This brief records a search among 15 point defects in crystals that contain oxygen for a change in volume per atom of 1.466 % (tolerance 0.300 %). Each candidate is calculated in turn with the unnamed plane-wave code at the HSE06 level.

The distance to the site's neighbours of each candidate is known from earlier calculations and is listed below.

```
candidate   crystal structure                      defect  mean distance to neighbours (Å)
Ca2Ta2O7                Fd-3m   P-doped, cell of 44 atoms                           2.3814
CoPdO2                   R-3m  Cu-doped, cell of 28 atoms                           1.9179
RuO2                 P4_2/mnm  Si-doped, cell of 24 atoms                           2.1856
LaTiO3                   Pnma                     4.17% F                           2.1761
BaTiO3                    R3m  Br-doped, cell of 35 atoms                           2.4882
SrRuTeO6                 P312   F-doped, cell of 27 atoms                           2.1984
Ga4InCu3O8               Pmm2  Si-doped, cell of 32 atoms                           1.8242
Ba2LaTaO6                 R-3   N-doped, cell of 30 atoms                           2.0814
AlAgO2                 Pna2_1  Zn-doped, cell of 32 atoms                           1.9556
SrCu2O3                  Cmmm  Li-doped, cell of 36 atoms                           1.9857
MgBi2O6              P4_2/mnm  As-doped, cell of 36 atoms                           1.8756
Sr2TiO4                I4/mmm                    2.78% Se                           2.5354
SrSc2O4                  Cmcm  Bi-doped, cell of 42 atoms                           2.3329
HfO2                 P4_2/nmc                      25% Co                           1.8011
CdSiSnO5                 C2/c  In-doped, cell of 32 atoms                           2.0142
```

For point defects in crystals that contain oxygen, previous results indicate that the change in volume per atom is mostly larger where the distance to the site's neighbours is larger. The choice of candidates is guided accordingly.

The first result, for N-doped Ba2LaTaO6, is 0.626 %.

The last value being too low, Si-doped RuO2 follows, with a larger distance to the site's neighbours of 2.1856 Å. It returns 5.098 %.

A straight line through the last two results puts the target at a distance to the site's neighbours of about 2.1010 Å. Of the remaining candidates, LaTiO3 with 4.17% F comes closest (2.1761 Å), and it gives 1.288 %.

This crystal therefore meets the requirement, and the search concludes after three runs.